**Screening crystals of three elements for a set elastic constant C33**

Here we ask which of 10 crystals of three elements comes within 6.0 GPa of an elastic constant C33 of 184.2 GPa. Calculations with r2SCAN+rVV10 in VASP are run for one candidate after another.

From earlier calculations, we already know the volume per atom of each candidate. The table below lists these values.

```
candidate  structure  volume per atom (Å³)
Ge3Te2Se        P3m1                  25.6
Hf2Se3S        P-3m1                  24.5
WMoTe4         P-6m2                  25.8
MoSeS          P-3m1                  19.4
W3MoO8         P-6m2                  11.4
MoTeSe           R3m                  23.1
As2Te2Se        R-3m                  26.7
NiSb2O6        P-31m                  11.3
Al3P2N          P3m1                  16.8
HfSeS            R3m                  23.6
```

Earlier results show that, for crystals of three elements, the elastic constant C33 is mostly lower where the volume per atom is larger. This is the rule we use to pick candidates.

First up is HfSeS. Its elastic constant C33 is 35.7 GPa.

That is too low, so next we take a crystal with a smaller volume per atom: W3MoO8, whose volume per atom is 11.4 Å³. It gives 66.0 GPa.

The result is below the target. We therefore move to a smaller volume per atom and try NiSb2O6 (11.3 Å³), which gives 185.2 GPa.

This crystal matches the target of 184.2 GPa, so the search ends after three runs.